There are 9 crystals of space group I-4m2 that contain tellurium to choose from. The target is a shear modulus of 16.67 GPa, with a tolerance of 0.50 GPa. The candidates are calculated one after another with PBEsol in GPAW. We begin with known values. The following table gives the formation energy of each candidate from earlier calculations.

```
candidate   formation energy (eV/atom)
Zn2CdTe2Se                      -0.447
KLiCdTe2                        -0.824
Zn3Te2Se                        -0.470
MgCd2Te2S                       -0.583
KLiHgTe2                        -0.740
MgHg2Te3                        -0.375
Mg3Te2Se                        -0.936
KLiZnTe2                        -0.819
ZnHg2Te3                        -0.236
```

Among crystals of space group I-4m2 that contain tellurium, a higher formation energy mostly goes with a higher shear modulus. This is known from earlier results. It helps us choose the next candidate. For the first run, I chose Mg3Te2Se. Its calculated shear modulus is 12.45 GPa. This result is too low. So the next candidate should have a higher formation energy. I chose KLiHgTe2, with a formation energy of -0.740 eV/atom. It gives 8.04 GPa. The result for KLiHgTe2 moved away from the target, against the rule of thumb. So the formation energy is not all that counts. The search continues. Since the value is too low, the search moves to a higher formation energy. The next candidate is MgHg2Te3, with -0.375 eV/atom. It gives 13.03 GPa. This is too low. The next choice is ZnHg2Te3, which has a higher formation energy of -0.236 eV/atom. Its result is 16.37 GPa. The target of 16.67 GPa is met within the tolerance. The search over crystals took four runs.